### Finding the pressure that gives NaSbTeS (Pmm2) a target lattice parameter b

For NaSbTeS (Pmm2), I need the pressure that brings the lattice parameter b to 5.672 Å, within 0.009 Å. The runs use PBE in the unnamed plane-wave code. I have no settings other than 0, 2, 4 and 6 GPa to work with.

I start at 0 GPa. It gives 5.739 Å. I need to correct a value that is too high. Given that pressure usually shortens the lattice parameters, the setting to try is 4 GPa. It yields 5.620 Å. A linear estimate gives about 2.3 GPa. I take 2 GPa, the nearest setting, and get 5.677 Å. This is close enough to 5.672 Å. The search ends after three runs.